## The biaxial strain in the (001) plane at which HfGeO4 (P-42_1m) reaches the wanted band gap

Our aim was to tune the biaxial strain in the (001) plane until the band gap of HfGeO4 (P-42_1m) came within 0.020 eV of 2.313 eV. All runs were done in SIESTA with PW91. For the crystal structures we relied on a previous relaxation done with PBEsol. Only the settings -1.2, 0, +1.2 and +2.4 % were possible for the runs.

We started at 0 % and got 2.437 eV. Since this is too high and we do not yet know which way the value changes, we also ran +2.4 %, which gives 2.172 eV.

The linear estimate from the last two runs is about +1.1 %. We used +1.2 %, the nearest available setting, which gives 2.302 eV. That does it. +1.2 % gives 2.302 eV, and we reached the target of 2.313 eV in three runs.

For reference, the following table collects every run described above in the order they were done.

```
strain (%)  band gap (eV)
0                   2.437
2.4                 2.172
1.2                 2.302
```